### The density of Cd2PbTe2Se (Cm) as we varied the share of Cd replaced by Hg

What we set out to find was the share of Cd replaced by Hg that brought the density of Cd2PbTe2Se (Cm) to 7.3 g/cm³ within 0.1 g/cm³, using PBEsol calculations in VASP. Only the settings 0, 25, 50, 75 and 100 % are admissible for the calculations.

We opened with a run at 75 %. It returned 7.7 g/cm³. The value was above the target, but a single point did not show the direction, so we tried 100 % next and got 8.0 g/cm³. Joining the last two results with a straight line pointed to about 42 % for the target. The run at 50 %, the nearest available setting, gave 7.3 g/cm³. That fell inside the tolerance, and we were done after three runs.